The aim was to find the pressure at which the band gap of W2TeSe3 (P3m1) reached 0.788 eV, within 0.020 eV. This was answered with LDA calculations in GPAW 26.7.0. Before these calculations, the structures had been relaxed with rev-vdW-DF2. The set of settings was fixed in advance at 0, 2, 4 and 8 GPa, so runs could be made at these values only.

The first run, at 2 GPa, gave 0.676 eV. The result fell short of the target, but a single run gave no direction. A second run at 0 GPa gave 0.802 eV. This was close enough to 0.788 eV, and the search was closed after two runs.